# Selecting crystals that contain germanium by effective hole mass

The effective hole mass of 10 crystals that contain germanium is calculated one by one with r2SCAN in VASP 6.6.1 until one comes to 2.074 mₑ within 0.070 mₑ. All crystal structures are those relaxed with PBEsol before the present runs.

Earlier calculations provide the band gap for all candidates, as shown here.

```
candidate,band gap (eV)
Ti2Pt2SiGe (R3m),1.1
GeSn3O8 (P2/m),1.7
HfSiGe2O8 (P3m1),4.0
Si3Ge3SnC (Pmm2),0.3
Ti2GeSnO6 (Fm-3m),1.5
TiGeO4 (Cmmm),1.7
Si3Ge7 (R3m),0.7
GeSnO4 (P2_1/m),2.0
Hf2SiGeO8 (P-1),3.5
Ge4SnTe2S3 (R3m),0.3
```

Earlier results for crystals that contain germanium show that those with a larger band gap mostly have a larger effective hole mass. This trend guides the choice of candidates, and it applies only to crystals that contain germanium.

1. The first candidate is GeSn3O8, with an effective hole mass of 1.449 mₑ.
2. The next candidate, GeSnO4, has a larger band gap of 2.0 eV and gives 2.117 mₑ.

This crystal is the one that was looked for. No further candidates are checked.